Which of 10 crystals that contain copper has a c-axis lattice thermal conductivity at 300 K of 39.7 W/(m K), within 1.0 W/(m K)? The c-axis lattice thermal conductivity at 300 K is calculated with PET-MAD-S 1.6 in UPET, one candidate at a time. Known values of the transverse speed of sound, from earlier calculations, are listed for each candidate below.

| candidate | transverse speed of sound (km/s) |
|---|---|
| CuGeAsTe (R3m) | 2.067 |
| CuGeAsSe (R3m) | 2.367 |
| CuScO2 (P6_3/mmc) | 3.374 |
| InCuO2 (R-3m) | 2.388 |
| Cu2AgAsSe4 (I-42m) | 1.767 |
| Cu2AgSbSe4 (I-42m) | 1.636 |
| Cu2AgPSe4 (I-42m) | 1.944 |
| GaCuSe2 (I-42d) | 2.246 |
| CuScO2 (R-3m) | 3.349 |
| CuGeAsS (R3m) | 2.629 |

For crystals that contain copper, earlier results show that the c-axis lattice thermal conductivity at 300 K is mostly higher where the transverse speed of sound is higher. This helps in choosing which candidate to try.

The search starts with Cu2AgSbSe4, which gives 1.0 W/(m K). Since the value is too low, CuScO2 (R-3m) is chosen next for its higher transverse speed of sound, 3.349 km/s. It gives 39.3 W/(m K). This is the crystal the search was aiming for.